Si3N4 (Fd-3m): finding the pressure that gives a target mean nearest-neighbour distance

The aim was a mean nearest-neighbour distance of 1.795 Å for Si3N4 (Fd-3m), within 0.001 Å, by varying the pressure. Calculations used PBEsol in VASP. Only 0, 1.5, 3, 4.5 and 6 GPa are available as settings for the runs.

At 0 GPa, the result is 1.807 Å. It is known that pressure usually brings the atoms closer together. The result so far was too high, so the next setting was 1.5 GPa. This gave 1.804 Å. A straight line through the last two runs points to about 6.0 GPa. The run at 6 GPa, the nearest setting, gives 1.795 Å. This lies within the tolerance, which ends the search after three runs.

The table below lists all runs in the order in which they were made.

```
pressure (GPa)  mean nearest-neighbour distance (Å)
0                                             1.807
1.5                                           1.804
6                                             1.795
```